# Screening crystals that contain silver by density

Target: a density of 10.36 g/cm³, tolerance 0.20 g/cm³, among 11 crystals that contain silver. The calculations use LDA in VASP and treat one candidate at a time.

The table gives the known mean atomic mass of each candidate.

```
candidate    structure  mean atomic mass (u)
AlCo2Ag         P4/mmm                    63
In2Ag5Au          C222                   121
MnAlAgPt         F-43m                    96
Ag3Au             Cmmm                   130
Li2Ag4Se3        P-3m1                    76
In3AgAs2Te2      P-4m2                   107
ZrTiAg          P4/nmm                    82
InAg2Sb           Pmm2                   113
Al3CuAg             Cm                    50
GaAgTe2          I-42d                   108
Al8CuAg6Pt        Pmmm                    70
```

Earlier results on crystals that contain silver guide the selection. Where the mean atomic mass is higher, the density is mostly higher as well. We start with Ag3Au. Its density comes out as 13.36 g/cm³. That is too high, so the next candidate has a lower mean atomic mass: In3AgAs2Te2, at 107 u. It gives 5.99 g/cm³. The last two results, joined by a straight line, call for a mean atomic mass near 121 u. Among the candidates left, In2Ag5Au at 121 u comes nearest and gives 11.68 g/cm³. By a straight line through the last two results, the target lies near a mean atomic mass of 118 u. Closest among those left is InAg2Sb with 113 u, and it gives 9.13 g/cm³. After four runs, no candidate remains in the expected range. Judging by the results and the rule behind the search, the wanted crystal should have a mean atomic mass between 113 u and 121 u. No untried crystal lies there. The closest result comes from InAg2Sb, with 9.13 g/cm³.